# Searching films that contain ruthenium for a chosen surface energy

Among 12 films that contain ruthenium, one was sought with a surface energy of 1.084 J/m², within 0.030 J/m². The SevenNet-l3i5 calculations, run in SevenNet, took one candidate at a time.

Earlier calculations had already given the mean nearest-neighbour distance of each candidate, as listed below.

| candidate | crystal structure | film | mean nearest-neighbour distance (Å) |
|---|---|---|---|
| CoRuSiGe(100) | P2_1 | 9.3 Å | 2.3786 |
| RuWO4(010) | Cmmm | 10.3 Å | 1.9783 |
| Al2CuRu(110) | P4/mmm | 6.4 Å | 2.5439 |
| CoCuRu2(110) | Pmmm | 4.2 Å | 2.4949 |
| TiRuO4(100) | Cmmm | 12.9 Å | 1.9272 |
| NiRuSi4(101) | P4/mmm | 9.6 Å | 2.3415 |
| ScTaFeRu(110) | P4mm | 6.6 Å | 2.5684 |
| Al6CoNi3Ru2(010) | Cmmm | 18.7 Å | 2.4919 |
| TiCuRu2(110) | P4/mmm | 6.5 Å | 2.5583 |
| Sr2HfRuO6(100) | I4/m | 11.4 Å | 2.0933 |
| NiRuGe2(001) | P2_1 | 4.7 Å | 2.4686 |
| RuAs(001) | Pnma | 6.3 Å | 2.4907 |

Earlier results for films that contain ruthenium showed that those with a larger mean nearest-neighbour distance mostly had a higher surface energy, and this guided the choice.

The first candidate was NiRuGe2(001), with a surface energy of 0.872 J/m².

The value was too low, pointing to a larger mean nearest-neighbour distance. The next candidate, TiCuRu2(110) with 2.5583 Å, gave 2.309 J/m².

According to a linear estimate, the target corresponded to a mean nearest-neighbour distance of about 2.4818 Å. The best match left was RuAs(001), at 2.4907 Å, giving 1.079 J/m².

This was the crystal in question, since its value lay within the tolerance of the target.